## A target volume per atom among crystals of four elements

The question is which of 11 crystals of four elements has a volume per atom of 13.93 Å³, within 0.60 Å³. The volume per atom is calculated one candidate at a time with PBEsol in GPAW 26.7.0. The table below lists the mean atomic mass of each candidate, which is already known.

| candidate | structure | mean atomic mass (u) |
|---|---|---|
| NbVIr2O8 | Pmmm | 55 |
| Hf3TiAl2C2 | P3m1 | 83 |
| HfTiBC | Pmc2_1 | 62 |
| Sr2NbSnO6 | P4/mmm | 48 |
| YAl2InN4 | P2/m | 39 |
| AlAuSeS | Pmn2_1 | 84 |
| Ti3Nb3Si2C4 | P3m1 | 44 |
| Sc3Ir2RuP3 | Amm2 | 79 |
| AlGa2InS6 | R3 | 47 |
| Mg2ZnCdSe4 | Cm | 68 |
| ZnCdHgTe3 | P3m1 | 127 |

Earlier results for crystals of four elements show that those with a higher mean atomic mass mostly have a larger volume per atom. This trend guides the choice of candidates. Candidate one is ZnCdHgTe3. Its calculated volume per atom is 31.99 Å³. This is too high. A crystal with a lower mean atomic mass is next: HfTiBC, with 62 u. It gives 10.94 Å³. A straight line through the last two results puts the target at a mean atomic mass of about 71 u. Of the crystals left, Mg2ZnCdSe4 comes nearest with 68 u, and it gives 25.57 Å³. The search does not find the wanted crystal. Its mean atomic mass is expected between 62 u and 68 u, according to the results and the guiding rule. No untried candidate has a mean atomic mass in that interval. The best result so far belongs to HfTiBC, with 10.94 Å³. This conclusion rests on three runs in total.